## Adjusting the share of As replaced by P to set the lattice parameter b of Al2SbAs (R3m)

We look for the share of As replaced by P that brings the lattice parameter b of Al2SbAs (R3m) to 4.1538 Å, with a tolerance of 0.0040 Å. The calculations use PBEsol as implemented in GPAW 26.7.0. The choice is restricted to the settings 0, 33.3, 66.7 and 100 %, since runs are possible at these values only.

The first run, at 0 %, gives 4.1833 Å.
Next came 33.3 %, which gave 4.1562 Å. It was chosen because the first run, made at the outermost setting, had produced a value that was too high, leaving only the settings on one side.
That is within the tolerance, so the search stops here.